Target: a transverse speed of sound of 2.326 km/s, within 0.060 km/s, among 11 crystals that contain germanium. Calculations run one candidate at a time, with r2SCAN in the unnamed code.

The table gives the mean atomic mass of each candidate, known in advance.

```
candidate              mean atomic mass (u)
Ca3GeS (Imma)                          45.0
GePb2C (P-4m2)                        124.8
PdSiGe (I-4m2)                         69.0
GeSn2Te4 (C2/m)                       117.2
PdGe (Pnma)                            89.5
In4GeSb2Se (I-42m)                    106.8
HfGeO4 (P-42_1m)                       52.5
NiSiGe (P4/mmm)                        53.1
Ti2NiPtGe2 (P-4m2)                     82.5
ScAuGe (half-Heusler)                 104.9
TiTaGe2 (P4/mmm)                       93.5
```

The choice follows earlier results for crystals that contain germanium: those with a higher mean atomic mass mostly have a lower transverse speed of sound.

Starting with HfGeO4: 3.920 km/s. The value lies above the target. A higher mean atomic mass is called for, and In4GeSb2Se, at 106.8 u, gives 1.996 km/s. Linear estimate from the last two results: a mean atomic mass of about 97.5 u. Next is TiTaGe2 (93.5 u), the closest left, with 2.656 km/s. Following a straight line through the last two results, a mean atomic mass of about 100.2 u should fit. ScAuGe, with 104.9 u, is the nearest remaining and gives 2.307 km/s. Close enough to 2.326 km/s, so this crystal is the one looked for.